## Locating a crystal with a chosen band gap among crystals of space group P3m1 that contain sulfur

The question is which of 14 crystals of space group P3m1 that contain sulfur has a band gap of 0.79 eV, within 0.07 eV. We calculate the band gap for one candidate at a time, with LDA (VWN) in FLEUR. All structures come from a preceding relaxation carried out with PBE. For every candidate, the mean atomic mass is known beforehand. It is given in the following table.

\begin{tabular}{lr}
\hline
candidate & mean atomic mass (u) \\
\hline
Hg2SeS & 128 \\
ZnPbS2 & 84 \\
Zn5PbS6 & 61 \\
Zn5HgS6 & 60 \\
Cd3SnSe2S2 & 85 \\
CdZnS2 & 60 \\
MgZn5S6 & 45 \\
Mg2SeS & 40 \\
NaGaSeS & 51 \\
Cd6TeSe2S3 & 88 \\
Hg6TeSe2S3 & 132 \\
Zn2SeS & 60 \\
LiGaSeS & 47 \\
Zn5CdS6 & 53 \\
\hline
\end{tabular}

Previous results for crystals of space group P3m1 that contain sulfur suggest a rule we can use here: a higher mean atomic mass mostly comes with a smaller band gap. We pick candidates accordingly.

Run 1: NaGaSeS, which gives 0.88 eV. That is too high, so a crystal with a higher mean atomic mass is next: Zn5CdS6, with a mean atomic mass of 53 u. It gives 1.30 eV. Contrary to the rule of thumb, Zn5CdS6 took us further from the target. The mean atomic mass evidently does not decide everything, and the search goes on. Since we are above the target, we move to a higher mean atomic mass. ZnPbS2, at 84 u, gives 0.79 eV. Hence this crystal is the one we set out to find, and the search ends.